To identify which of 8 crystals of space group Imm2 had a minimum direct gap of 3.7 eV within 0.1 eV, the candidates were calculated individually with PBE in CP2K 2026.2. Before these calculations, the structures were relaxed with r2SCAN.

Values of the mean atomic mass, already known for every candidate, are given in the table below.

```
candidate  mean atomic mass (u)
NaLaZr2O6                 44.03
YScInN3                   48.45
W2SiGeO8                  49.70
Al2GaP3                   36.10
SiGeSn2O8                 38.84
CaGe6N8                   39.19
BaSi6N8                   27.86
MgSc2PbO6                 41.74
```

Among crystals of space group Imm2, a higher mean atomic mass had been found mostly to go with a smaller minimum direct gap in earlier results. The search made use of this trend.

The first candidate was MgSc2PbO6, whose minimum direct gap came out as 0.7 eV. The value lay below the target, so the search moved to a lower mean atomic mass. For BaSi6N8, with 27.86 u, the calculation gave 3.7 eV. This crystal satisfied the requirement of 3.7 eV, and the search closed after two runs.